# Effective electron mass as the selection criterion among crystals of three elements

The aim was to find which of 13 crystals of three elements had an effective electron mass of 0.37 mₑ, within 0.02 mₑ. The effective electron mass was calculated for one candidate at a time with HSE06 in VASP.

Values of band gap for all candidates were available from earlier calculations and are tabulated below.

```
candidate     structure  band gap (eV)
HgPbTe2           P-4m2           0.45
SrSnO3             Imma           3.49
AlAuTe2           I-42d           1.14
Li3BiO4           I-42m           3.12
Al6AsN5            P31m           3.98
AlIn6Sb7             R3           0.56
TiIrAs     half-Heusler           1.71
GaIn6As7             R3           0.50
TaIrSn     half-Heusler           1.63
InPF6               R-3           5.96
Mg2PN3           Cmc2_1           5.13
Ca3SnSe4          Pm-3m           0.38
LiScO2             R-3m           5.35
```

The choice of candidates followed a trend seen in earlier results for crystals of three elements: where the band gap was larger, the effective electron mass was mostly larger as well.

For Li3BiO4, the first candidate, the result was 0.55 mₑ.

Since the value exceeded the target, TaIrSn was chosen for its smaller band gap of 1.63 eV. Its result was 0.29 mₑ.

A linear estimate from the last two results placed the target near a band gap of 2.09 eV. The closest candidate left was TiIrAs, at 1.71 eV, which gave 0.32 mₑ.

Across three runs, the closest result was 0.32 mₑ, obtained for TiIrAs. The search rule and these results indicated that the wanted crystal should have a band gap between 1.71 eV and 3.12 eV. None of the untried candidates fell between these values, so the search ended without a match.